Crystals of space group R-3m: a search by band gap

Among 14 crystals of space group R-3m, which one has a band gap of 5.32 eV, within 0.20 eV? Calculations with HSE06 in VASP check one candidate at a time. Earlier calculations provide the mean nearest-neighbour distance. The table shows it for each candidate.

```
candidate   mean nearest-neighbour distance (Å)
BaSrTe2                                  3.4076
ZnGeN2                                   2.0703
SrZrN2                                   2.3611
LiInS2                                   2.6374
LaCuO2                                   1.9716
InAuS2                                   2.3712
AlCuS2                                   2.2158
YCuS2                                    2.2894
NaN3                                     1.5103
AlAgO2                                   1.9663
Si7Ge                                    2.4687
Li4NF                                    1.9873
Mg2AlGa3O8                               1.9483
ScAuS2                                   2.3646
```

Among crystals of space group R-3m, earlier results link mean nearest-neighbour distance and band gap. A larger mean nearest-neighbour distance mostly means a smaller band gap. We pick candidates on that basis.

First candidate: YCuS2. Result: 3.06 eV. Below the target. The next candidate, Mg2AlGa3O8, has a smaller mean nearest-neighbour distance of 1.9483 Å. It gives 5.36 eV. The result meets 5.32 eV. This is the crystal we sought, found after two runs.